Out of 14 crystals that contain antimony, we want the one with an effective electron mass of 0.344 mₑ within 0.020 mₑ. The effective electron mass comes from LDA calculations in CP2K 2026.2, done candidate by candidate. The crystal structures were relaxed beforehand with PBEsol, not with the method used for these values. The following table collects the band gap of the candidates from earlier calculations.

| candidate | structure | band gap (eV) |
|---|---|---|
| AlSbO4 | P3_121 | 2.6 |
| Sc2Al2GaSb5 | Cc | 0.7 |
| Al5In2SbAsP5 | Cm | 0.8 |
| CuSbS2 | R3m | 0.6 |
| Al6Sb5As | Pm | 0.7 |
| Al3SbAs2 | P3m1 | 0.4 |
| LaSb5O12 | R-3m | 3.0 |
| Sc2Al2GaSb5 | Cm | 0.7 |
| Al4Sb3As | Cm | 0.8 |
| Al5In2Sb3AsP3 | Cm | 0.5 |
| Ga5SbAs2P2 | Cm | 0.3 |
| Al5In2Sb4AsP2 | Cm | 0.4 |
| Cu4BiSb3S8 | Pm | 0.5 |
| Al2B2Sb2AsP | R3m | 0.7 |

Earlier results tell us that for crystals that contain antimony, the effective electron mass is mostly larger when the band gap is larger. That guides the choice here.

Our first calculation is for Al6Sb5As: 0.127 mₑ. Too low. The next candidate is Al5In2SbAsP5, with a larger band gap of 0.8 eV, and it gives 0.338 mₑ. The result lies within the tolerance, so this crystal is the one we wanted.